## Search over biaxial strain in the (100) plane for a target density in YFe2B2 (I4/mmm)

We have been determining, by calculation with MACE-MPA-0 in MACE, which biaxial strain in the (100) plane gives YFe2B2 (I4/mmm) a density of 6.37 g/cm³ to within 0.02 g/cm³. Our runs are restricted to -4.5, -3, -1.5 and 0 %, which means any answer must come from among these points.

The first run, at 0 %, gave 5.94 g/cm³.

Since stretching a crystal usually lowers its density, and the value found so far was too low, the search shifted to -3 %, where the result was 6.21 g/cm³.

A straight line through the last two runs reaches the target at about -4.8 %. The nearest available setting is -4.5 %, and the run there gave 6.36 g/cm³.

The result matches the target of 6.37 g/cm³ within the tolerance, and with three runs made the search was finished.